The aim was to find the strain along [0001] under uniaxial stress at which the minimum direct gap of BN (wurtzite) came to 8.201 eV, within 0.004 eV. The runs used PBEsol in Quantum ESPRESSO 7.5. Only a fixed set of settings was available for the simulations: 0, +0.5, +1 and +1.5 %.

Starting at 0 %, the calculation returned 8.210 eV. Since the first run, at one end of the settings, had landed too high, the remaining candidates all lay on one side of it. The calculation at +1 % followed and returned 8.157 eV. The target was bracketed by 0 % and +1 %. A run at +0.5 %, in between, gave 8.200 eV. With that, the target of 8.201 eV was met, and the search stopped. Interpolating between the runs, exactly 8.201 eV would have been reached at about +0.450 %.

For reference, the runs appear below in the sequence in which they were performed.

| strain (%) | minimum direct gap (eV) |
|---|---|
| 0 | 8.210 |
| 1 | 8.157 |
| 0.5 | 8.200 |